Search over pressure for a target volume per atom of Ti3Ta2Nb2N7 (R3m)

At which pressure does the volume per atom of Ti3Ta2Nb2N7 (R3m) come to 10.065 Å³, within 0.020 Å³? Runs with rSCAN in VASP were made to find out. Runs were possible only at the following settings: 0, 3, 6 and 12 GPa.

A first run at 0 GPa gave 10.164 Å³. The value so far was too high. Since pressure lowers the volume per atom, the next run used 3 GPa, which gave 10.073 Å³. The value lay within the tolerance, which ended the search.